## Target change in volume per atom in oxygen-doped crystals: candidate search

9 oxygen-doped crystals are candidates. Goal: change in volume per atom -0.34 % within 0.04 %. The change in volume per atom of each is computed in turn with LDA in VASP.

Distance to the site's neighbours from earlier calculations, by candidate:

```
candidate,crystal structure,defect,mean distance to neighbours (Å)
TaNbC2,P-6m2,"O-doped, cell of 32 atoms",2.1784
ScAlInN3,P3m1,"O-doped, cell of 24 atoms",2.2033
Ti2Nb2CN3,I4/mmm,"O-doped, cell of 32 atoms",2.2543
CuCl,Pa-3,"O-doped, cell of 32 atoms",1.9149
Si3N4,P6_3/m,"O-doped, cell of 28 atoms",1.7919
Nb3B2,P4/mbm,"O-doped, cell of 30 atoms",2.1305
Hf4C3N,Pm-3m,"O-doped, cell of 32 atoms",2.3291
Mg2SiSnN4,I-4,"O-doped, cell of 32 atoms",1.7074
AlInSbN,R3m,"O-doped, cell of 28 atoms",1.7815
```

Guide for the choice: in earlier results on oxygen-doped crystals, those with a larger distance to the site's neighbours mostly had a smaller change in volume per atom.

Starting with O-doped Nb3B2, the calculation gives 0.27 %.

A candidate with a larger distance to the site's neighbours should bring the value down. The next one is O-doped Ti2Nb2CN3, whose distance to the site's neighbours is 2.2543 Å, and it gives 0.31 %.

The value for O-doped Ti2Nb2CN3 departs from the target, against expectation from distance to the site's neighbours. Other factors matter. The search continues. A candidate with a larger distance to the site's neighbours should bring the value down. The next one is O-doped Hf4C3N, whose distance to the site's neighbours is 2.3291 Å, and it gives -0.35 %.

This crystal satisfies the search for -0.34 %. Total: three runs.